We search for the biaxial strain in the (0001) plane that brings the minimum direct gap of WO3 (P6/mmm) to 1.272 eV within 0.005 eV, using PBEsol in VASP 6.6.1. Runs are available at 0, +0.5, +1 and +1.5 % and at no other setting.

A first calculation at 0 % gives 1.341 eV. With the first run at an end setting already too high, the search continues in the one direction left open. It tries +0.5 % and obtains 1.308 eV.

A straight line through the two latest points meets the target near +1.05 %. At +1 %, the closest available setting, we obtain 1.272 eV. With this the search reaches 1.272 eV within the tolerance and stops.